### Searching among crystals that contain oxygen for a target density of states near the Fermi level

We search 13 crystals that contain oxygen for one with a density of states near the Fermi level of 0.603 states/eV per atom to within 0.020 states/eV per atom. Candidates are calculated one after another using r2SCAN+rVV10 in VASP 6.6.1.

The volume per atom of each candidate is known from earlier calculations and is listed in the following table.

| candidate | structure | volume per atom (Å³) |
|---|---|---|
| Ti3PO2 | P-3m1 | 11.5 |
| SrFeO2 | P4/mmm | 13.5 |
| PtTeO | P3m1 | 16.5 |
| FeO | rock salt | 9.6 |
| NaInO | P4/mmm | 16.1 |
| Sr2HfNbO6 | P4/mmm | 13.6 |
| Sr2HfRuO6 | P4/mmm | 12.9 |
| Ga2TeI2O | Pmm2 | 25.3 |
| TiTaO4 | R-3m | 9.9 |
| RuO2 | rutile | 10.4 |
| VO2 | fluorite | 8.7 |
| MgCdCu2O4 | P4mm | 12.7 |
| Ti2CO2 | I4/mmm | 12.6 |

In crystals that contain oxygen, as earlier results show, those with a larger volume per atom mostly have a lower density of states near the Fermi level. The search is directed accordingly.

The search begins with Ga2TeI2O. Its density of states near the Fermi level is 0.124 states/eV per atom.

Since the result is too low, the next candidate should have a smaller volume per atom. We choose NaInO, with 16.1 Å³, and obtain 0.190 states/eV per atom.

This is too low, so a crystal with a smaller volume per atom comes next: VO2, whose volume per atom is 8.7 Å³. It gives 0.602 states/eV per atom.

This crystal matches the target of 0.603 states/eV per atom within the tolerance and is the one that was looked for.